I have 10 crystals that contain gallium to choose from and want one with a band gap of 1.4 eV, within 0.1 eV. The band gap is calculated with rSCAN in VASP 6.6.1, candidate by candidate. For the structures themselves I relied on a prior relaxation with LDA.

I do not need to calculate the mean atomic mass. It is known for all candidates and listed here.

```
candidate          mean atomic mass (u)
Sc2Al3GaN6 (P3m1)                 27.05
AlGaIn2O6 (Cm)                    42.23
GaInAs2 (R3m)                     83.60
Y2Al3GaN6 (P3m1)                  34.38
ScGaIn2O6 (R3)                    44.03
MnGa2Ni (Heusler)                 63.27
Al3GaIn2N6 (P3m1)                 38.70
Al3Ga2As5 (R3m)                   59.50
GaInBi2 (R3m)                    150.63
Ga2O3 (R-3c)                      37.49
```

Earlier results on crystals that contain gallium link a higher mean atomic mass to a smaller band gap in most cases, and I rely on that when picking candidates.

The first candidate is Y2Al3GaN6. Its band gap comes out as 1.0 eV. The result lies below the target. Next I take Sc2Al3GaN6, with a lower mean atomic mass of 27.05 u, and obtain 1.4 eV. That matches the target of 1.4 eV, and I stop after two runs.